The target is a film height of 5.11 Å for GaInSe2 (single layer), with a tolerance of 0.01 Å. We vary the biaxial strain in its plane and calculate each setting with PBE in VASP. The choice is limited to -1.5, -0.75, 0, +0.75 and +1.5 %. Runs at other settings are not possible.

The first run, at 0 %, gives 5.13 Å.
Too high so far. We need a second point to see the trend, and a run at +0.75 % gives 5.10 Å.
With 5.10 Å at +0.75 %, the target is met after two runs.